Which of the crystals that contain sodium meets the band gap requirement

Which of 11 crystals that contain sodium has a band gap of 1.495 eV, within 0.300 eV? To answer this, the band gap is calculated with PBEsol0 in VASP for one candidate after another. The structures used here come from an earlier relaxation with r2SCAN. For each candidate, the mean atomic mass is already known and is given in the following table.

```
candidate         mean atomic mass (u)
NaCu7O4 (C2/m)                   44.32
Na4SnO3 (Cc)                     32.33
Na4GeO3 (Cc)                     26.57
NaI (rock salt)                  74.95
NaF (rock salt)                  20.99
NaCl (rock salt)                 29.22
NaAuTe4 (P2/c)                  121.73
NaMgF3 (Pnma)                    20.86
NaBr (rock salt)                 51.45
Na4PbO3 (Cc)                     43.39
Na4CuO3 (Cc)                     25.44
```

In earlier results for crystals that contain sodium, the mean atomic mass and the band gap mostly move in opposite directions, so that a higher mean atomic mass tends to mean a smaller band gap. The candidates are picked with this in mind.

1. The search begins with NaBr. Its band gap is 5.990 eV.
2. This is too high, so the next candidate has a higher mean atomic mass: NaAuTe4, whose mean atomic mass is 121.73 u. It gives 1.563 eV.

With 1.563 eV, NaAuTe4 meets the target of 1.495 eV. This took two runs.